### The effective electron mass of crystals that contain zinc: finding a suitable crystal

Our task is to find, among 14 crystals that contain zinc, a crystal whose effective electron mass equals 0.72 mₑ within 0.02 mₑ. Calculations with PBE in SIESTA are carried out for one candidate at a time. It should be mentioned that the crystal structures had been relaxed with PBEsol before these values were calculated. The table below lists the band gap of the candidates, as obtained in earlier calculations.

| candidate | structure | band gap (eV) |
|---|---|---|
| ZnCd3F8 | Cmmm | 3.088 |
| Mg2ZnCd4Se7 | R3m | 1.128 |
| ZnCdC4S4N4 | I-4 | 3.749 |
| Ca2Hf4ZnSnO12 | Immm | 3.249 |
| ZnAl4SnO8 | C2/m | 0.404 |
| ZnCdGePbO6 | R3 | 0.583 |
| MgZnHgTe3 | P3m1 | 0.718 |
| ZnBe2CdO4 | Pm | 1.512 |
| MgZnAl4O8 | F-43m | 4.601 |
| Ca3ZnF8 | Cmmm | 5.945 |
| MgZn2CdO4 | P3m1 | 0.637 |
| MgZn5O6 | P3m1 | 1.230 |
| Zn5Te2S3 | C2 | 1.838 |
| NaScZn4N4 | P2/m | 0.998 |

Earlier results for crystals that contain zinc show that those with a larger band gap mostly have a larger effective electron mass as well. This guides the choice of the next candidate. The first calculation, for Zn5Te2S3, yields an effective electron mass of 0.14 mₑ. This is too low, so a crystal with a larger band gap is taken next: Ca2Hf4ZnSnO12, with a band gap of 3.249 eV. It gives 0.73 mₑ. The value is within the tolerance of the target, and this crystal is the one sought.